We look for a crystal with a Fermi velocity of 4.8 ×10⁵ m/s, within 0.2 ×10⁵ m/s, among 11 crystals with the zinc-blende structure, calculating one candidate after another with PBEsol in FLEUR. Before any of these values were calculated, the structures were relaxed using PBE. What we do know beforehand is the mean atomic mass of every candidate, as follows.

\begin{tabular}{lr}
\hline
candidate & mean atomic mass (u) \\
\hline
MnSi & 41.51 \\
PtGe & 133.86 \\
NiSi & 43.39 \\
TiS & 39.96 \\
GePb & 139.91 \\
CuF & 41.27 \\
VN & 32.47 \\
HfN & 96.25 \\
YTe & 108.25 \\
NbN & 53.46 \\
BiSb & 165.37 \\
\hline
\end{tabular}

Looking at earlier results for crystals with the zinc-blende structure, a higher mean atomic mass generally comes with a higher Fermi velocity. This trend, limited to crystals with the zinc-blende structure, shapes the search. For NiSi, the first crystal calculated, the Fermi velocity is 8.3 ×10⁵ m/s. Too high, so we turn to a lower mean atomic mass, choosing VN (32.47 u), which gives 2.4 ×10⁵ m/s. A straight line through the last two points suggests a mean atomic mass near 36.91 u. Of those left, TiS (39.96 u) comes closest, and yields 2.5 ×10⁵ m/s. The result falls short, pointing to a crystal with a higher mean atomic mass. We take MnSi, at 41.51 u, and obtain 4.7 ×10⁵ m/s. MnSi meets the target with 4.7 ×10⁵ m/s, after four runs.